Task: find the biaxial strain in the (001) plane that gives AlB2N3 (I-4m2) a strain normal to the plane of 0.485 %, within 0.090 %. The answer comes from PBEsol calculations done in Quantum ESPRESSO. Only -1.6, -0.8, +0.8 and +1.6 % are possible as settings for the runs.

Starting at -1.6 %, the calculation gives 0.895 %.

The current result is too high, and a crystal that is stretched in a plane usually gets thinner across it. The search therefore continues with -0.8 %, which gives 0.452 %.

This is within the tolerance. The search is complete.

An interpolation between the runs puts exactly 0.485 % at about -0.860 %.